# Which shear strain ε_xy gives PbSe (rock salt) the band gap we want?

I want the band gap of PbSe (rock salt) to come to 0.64 eV, within 0.01 eV, and I search for the shear strain ε_xy that achieves this with r2SCAN calculations in the unnamed plane-wave code. I can only run the calculations at 0, +0.29, +0.86, +1.14, +1.43, +1.71 and +2 %, so the answer must be picked from these settings.

Starting at 0 %, I obtain 0.67 eV. Too high on the first run, at a setting that cannot be pushed further: so the remaining candidates all lie on one side. The next run uses +0.29 % and gives 0.64 eV. Close enough: the search finishes here, after two runs in total.